# Tuning the strain normal to the plane of WMoSi4 (Cmmm) through the biaxial strain in the (100) plane

The aim is to find the biaxial strain in the (100) plane at which the strain normal to the plane of WMoSi4 (Cmmm) equals -0.6 % to within 0.1 %. I use LDA calculations carried out with the unnamed code. Only the settings -3, -1.5, +1.5 and +3 % could be computed, so the answer has to be chosen from among them.

My first run, at -1.5 %, gives 0.5 %. At this point my result was too high. It is known that a crystal that is stretched in a plane usually gets thinner across it, so the next setting I chose was +1.5 %, and it yielded -0.5 %. The result agrees with -0.6 % within the tolerance, which concluded the search. In total I made two runs.